Search among crystals with the antifluorite structure for a set lattice parameter a

The aim is to find which of 14 crystals with the antifluorite structure has a lattice parameter a of 5.63 Å, to within 0.10 Å. The lattice parameter a is calculated for one candidate at a time with r2SCAN+D3(BJ) in GPAW. The candidates are listed below with their mean atomic mass, which is already known.

| candidate | mean atomic mass (u) |
|---|---|
| Cd2Si | 84.30 |
| Li2Te | 47.16 |
| Mg2Pb | 85.27 |
| Rb2S | 67.67 |
| Mg2Si | 25.56 |
| K2Te | 68.60 |
| Li2O | 9.96 |
| Zn2Si | 52.95 |
| Li2S | 15.31 |
| Rb2Te | 99.51 |
| Be2Si | 15.37 |
| Mg2Sn | 55.77 |
| K2S | 36.75 |
| Na2Se | 41.65 |

Earlier results for crystals with the antifluorite structure show that those with a higher mean atomic mass mostly have a larger lattice parameter a, which guides the choice of candidate.

1. The first calculation, for Li2Te, gives a lattice parameter a of 6.46 Å.
2. As the result is too high, the search moves to a lower mean atomic mass, choosing Mg2Si (25.56 u). This gives 6.30 Å.
3. The result exceeds the target, so a crystal with a lower mean atomic mass is needed. Li2S, with 15.31 u, gives 5.66 Å.

This crystal is therefore the one that was looked for, and no further candidates need checking.